We want the mean nearest-neighbour distance of TiIr3 (Cu3Au type) to come to 2.693 Å, give or take 0.001 Å, by changing the pressure. Each run is a calculation with HISS in the unnamed code. Only the following settings are available for runs: 0, 2, 4, 6 and 8 GPa.

The run at 0 GPa comes first and gives 2.703 Å.

The value so far is too high. Since pressure usually brings the atoms closer together, the next setting should be 4 GPa. The run at 4 GPa gives 2.693 Å. We have reached the target of 2.693 Å within the tolerance, which ends the search.